**Finding the biaxial strain in the (001) plane at which Fe3Ni5 (Pmm2) reaches a given volume per atom**

Aim: find the biaxial strain in the (001) plane at which Fe3Ni5 (Pmm2) has a volume per atom of 11.08 Å³ (tolerance 0.01 Å³). Method: PBE, run in VASP 6.6.1. Only -1, -0.5, 0, +0.5 and +1 % can be run, and nothing else is available.

Run 1, at 0 %, gives 11.21 Å³. -0.5 % next, because the value is too high and stretching a crystal usually gives it more volume. Result: 11.15 Å³. From a linear estimate the target lies at about -1.08 %. The run at -1 %, as near as is available, gives 11.08 Å³. This is close enough to 11.08 Å³, so the search ends here, after three runs.